We look for a minimum direct gap of 2.4 eV, within 0.1 eV, among 9 crystals that contain nitrogen. The candidates are calculated one after the other with PW91, run in SIESTA. A different method, PBEsol, was used to relax the structures first. The mean atomic mass of every candidate is known beforehand and is shown below.

| candidate | structure | mean atomic mass (u) |
|---|---|---|
| GaInN2 | Pmc2_1 | 53.14 |
| GaAlN2 | I4_1/amd | 31.18 |
| Ca3AsN | Pnma | 41.83 |
| GaAlN2 | Pna2_1 | 31.18 |
| Sc2Al3In2N7 | Cm | 35.61 |
| BaNi2N2O8 | R-3 | 31.59 |
| Ge3N4 | P31c | 39.13 |
| Y2Sc2Al3N7 | Cm | 31.91 |
| GaInB2N4 | I-4 | 32.77 |

A trend from earlier results guides the choice. Among crystals that contain nitrogen, those whose mean atomic mass is higher mostly have a minimum direct gap that is smaller. The first candidate is Ca3AsN, which gives 0.9 eV. The value is below the target. We therefore choose GaAlN2 (Pna2_1), which has a lower mean atomic mass of 31.18 u, and obtain 3.2 eV. The last two results define a straight line. It reaches the target at a mean atomic mass of roughly 34.88 u, so we take Sc2Al3In2N7, with 35.61 u. The result is 2.4 eV. That is close enough to 2.4 eV, and the search ends with this crystal.